The question here is which of 11 crystals that contain manganese reaches a density of 11.0 g/cm³, give or take 0.2 g/cm³. We calculated the density one candidate at a time, using LDA in the unnamed code. To guide the search, the table shows the known mean atomic mass of each candidate.

<table>
<tr><th>candidate</th><th>structure</th><th>mean atomic mass (u)</th></tr>
<tr><td>MnAlNiAu</td><td>Pmmm</td><td>84</td></tr>
<tr><td>MnMo</td><td>CsCl type</td><td>75</td></tr>
<tr><td>Mn2FeCoB4</td><td>Pm</td><td>33</td></tr>
<tr><td>LiMn2O4</td><td>spinel</td><td>26</td></tr>
<tr><td>MnCoGe</td><td>P6_3/mmc</td><td>62</td></tr>
<tr><td>MnGaCo2</td><td>Heusler</td><td>61</td></tr>
<tr><td>La4Mn3Co5Ge4</td><td>R3m</td><td>82</td></tr>
<tr><td>MnAlNiRh</td><td>Pmmm</td><td>61</td></tr>
<tr><td>Mn3ZnS4</td><td>Pm-3m</td><td>45</td></tr>
<tr><td>MnInNiRh</td><td>Pmmm</td><td>83</td></tr>
<tr><td>MnGaNiRh</td><td>Pmmm</td><td>72</td></tr>
</table>

Earlier results for crystals that contain manganese show that those with a higher mean atomic mass mostly have a higher density. We used this to guide which candidate to try.

First we calculated Mn3ZnS4: 5.2 g/cm³. That falls short of the target. Moving to a higher mean atomic mass, we tried MnInNiRh at 83 u, which gives 10.0 g/cm³. The result is too low. MnAlNiAu, with a mean atomic mass of 84 u, is a candidate with a higher mean atomic mass, and it gives 10.9 g/cm³. That is close enough, so this is the one.